For Re3B (Cmcm), the strain along [100] under uniaxial stress is sought at which the density comes to 18.916 g/cm³ within 0.008 g/cm³. The runs use PBE in VASP. Calculations are available only at the following settings: -2.4, -1.6, -0.8 and 0 %.

The search begins at 0 %, with a result of 18.863 g/cm³. The value so far is too low. Since stretching a crystal usually lowers its density, the next run uses -0.8 %, which gives 18.917 g/cm³. This is within the tolerance, which ends the search after two runs.